Among 13 crystals of space group I-4m2, the one with a volume per atom of 18.59 Å³ is to be found, to within 0.50 Å³. The candidates are calculated one at a time in SIESTA with LDA. The mean atomic mass of each candidate is already known and is listed in the following table.

| candidate | mean atomic mass (u) |
|---|---|
| Cd4HgSe5 | 104.5 |
| Cd5SeS4 | 76.9 |
| GeBiSbSe4 | 102.8 |
| Al3AsN2 | 30.6 |
| Ga3AsN2 | 52.0 |
| LiCuAgS2 | 48.5 |
| Si9C | 26.5 |
| BaNiAgP2 | 73.2 |
| In3AsN2 | 74.6 |
| AlIn2P3 | 58.3 |
| Si3Ge2C | 40.3 |
| Cd3Hg2Te5 | 137.6 |
| MgCd2Se3 | 81.0 |

In earlier results for crystals of space group I-4m2, crystals with a higher mean atomic mass mostly showed a larger volume per atom. Candidates are therefore picked with this trend in mind.

The first candidate is Al3AsN2, for which a volume per atom of 13.43 Å³ is obtained.

The value is too low. The next candidate is therefore Ga3AsN2, whose mean atomic mass of 52.0 u is higher, and 14.35 Å³ is found for it.

The result lies below the target. For this reason BaNiAgP2 is taken next, as its mean atomic mass is higher (73.2 u). A value of 18.85 Å³ is obtained.

This crystal is therefore the one that was looked for, and the search is complete.